## Determination of the share of Ga replaced by Al at which GaInN2 (Cm) attains a prescribed volume per atom

The question addressed here is which share of Ga replaced by Al yields a volume per atom of 13.131 Å³ for GaInN2 (Cm), within 0.030 Å³. It is answered by PET-OMat-S calculations in UPET. Runs can be carried out at 0, 33.3, 66.7 and 100 % and at no other settings.

At 0 %, a value of 13.806 Å³ is obtained. Since the value at the extreme setting used first was too high, the search was continued on the only remaining side, with 33.3 %. A value of 13.566 Å³ was obtained. The straight line through the two latest values crosses the target at roughly 94 %. Accordingly, 100 % is chosen as the nearest available setting, and 13.111 Å³ is obtained. Since the deviation from 13.131 Å³ is within the tolerance, this setting was accepted and the search was terminated after three runs.

For reference, the full sequence of runs is provided in the table that follows.

```
share replaced (%)  volume per atom (Å³)
0                                 13.806
33.3                              13.566
100                               13.111
```